The question is which share of Ge replaced by Si brings the volume per atom of FeRhGe (P-62m) to 13.9 Å³, within 0.1 Å³. It is answered with PBEsol in GPAW 26.7.0. The data set covers 0, 33.3, 66.7 and 100 % and no other settings.

We start at 33.3 %. This gives 13.6 Å³. This is below the target, and the direction is not yet known. The next run is at 100 % and gives 12.9 Å³. A linear estimate places the target at about 5 %. So the next run is at 0 %, which gives 13.8 Å³. This is within the tolerance. The search ends here.

The table below lists all runs described above, in the order they were made.

```
share replaced (%)  volume per atom (Å³)
33.3                                13.6
100                                 12.9
0                                   13.8
```